Finding the thickness of a film with (110) faces that gives HgTe (zinc blende) its target electron affinity

We want the thickness of a film with (110) faces at which the electron affinity of HgTe (zinc blende) comes to 4.761 eV, give or take 0.008 eV. Calculations with LDA in GPAW 26.7.0 should tell us. The geometries were taken as relaxed with r2SCAN, a different method from the one used for these results. The choice is restricted to the settings we can actually run, which are 6.9, 9.2, 11.5 and 13.8 Å.

At 9.2 Å, the first result is 4.496 eV.

That is too low, and one run does not show which way to move, so the second run goes at 6.9 Å. It gives 4.458 eV.

That moved away from the target, so we switch to the other side and try 11.5 Å. Result: 4.760 eV.

Done. At 11.5 Å the result is 4.760 eV, close enough to 4.761 eV, and it took three runs.